**Setting the surface energy of HfPdSi (Pnma): a search over thickness of a film with (001) faces**

Target: a surface energy of 2.489 J/m² for HfPdSi (Pnma), within 0.009 J/m². Variable: thickness of a film with (001) faces. Method: r2SCAN in GPAW. Runs are available only at 3.8, 7.5, 11.3 and 15 Å.

Run 1 at 15 Å yields 2.519 J/m².

Run one sat at the edge of the available settings and came out too high. With one side left to search, 11.3 Å is next. Result: 2.514 J/m².

Right direction, too short a step. The next run, at 7.5 Å, gives 2.492 J/m².

This meets the target of 2.489 J/m² within tolerance, so no further runs are needed.